### Setting the lattice parameter a of NaAuBr2 (R-3m) by pressure

At what pressure does the lattice parameter a of NaAuBr2 (R-3m) reach 4.2802 Å, within 0.0030 Å? We answer this with PET-OMat-S calculations in UPET. The settings open to us are limited to 0, 0.5, 1 and 2 GPa.

We started at 0 GPa, which gives 4.3102 Å. Because pressure usually shortens the lattice parameters, a result that is too high calls for a move towards 1 GPa. That run gives 4.2793 Å. This is close enough to 4.2802 Å, and the search ends after two runs. For exactly 4.2802 Å, interpolation between the runs suggests about 0.971 GPa.